Screening crystals that contain iron for a target net spin moment per atom

Among 13 crystals that contain iron, I looked for one with a net spin moment per atom of 1.6 μB within 0.1 μB, calculating the net spin moment per atom with PBE in VASP for one candidate at a time.

Earlier calculations provide the mean nearest-neighbour distance for each of the candidates. These values are collected in the table below.

| candidate | mean nearest-neighbour distance (Å) |
|---|---|
| FeCu2H6 (Fm-3m) | 1.6986 |
| Fe2Pd (I4/mmm) | 2.6174 |
| Ba2NbFeO6 (P4/mmm) | 2.1629 |
| Fe4SbP (P4mm) | 2.3459 |
| MnFe5O8 (F-43m) | 1.9412 |
| CaFeCO2 (P4/mmm) | 2.0466 |
| MnFeCo5Pt (Pmmm) | 2.4893 |
| Fe3CoB4 (Imm2) | 1.9620 |
| Fe3Co3Pt2 (P-4m2) | 2.5978 |
| Fe2P (P4/nmm) | 2.2031 |
| KFe2S6 (Fd-3m) | 2.3736 |
| FeCoNi (Imm2) | 2.4738 |
| Fe3Ge (Cu3Au type) | 2.5720 |

Among crystals that contain iron, a larger mean nearest-neighbour distance has in earlier calculations mostly gone together with a larger net spin moment per atom, and I relied on this to choose the next candidate. My first calculation was for Ba2NbFeO6, giving 0.4 μB. This is too low, so I turned to a crystal with a larger mean nearest-neighbour distance: Fe3Co3Pt2, whose mean nearest-neighbour distance is 2.5978 Å. It gave 1.8 μB. A straight line through the last two results puts the target at a mean nearest-neighbour distance of about 2.5357 Å. Of the remaining candidates, Fe3Ge comes closest, at 2.5720 Å, and it gave 1.6 μB. With this result inside the tolerance, I identified this crystal as the one sought.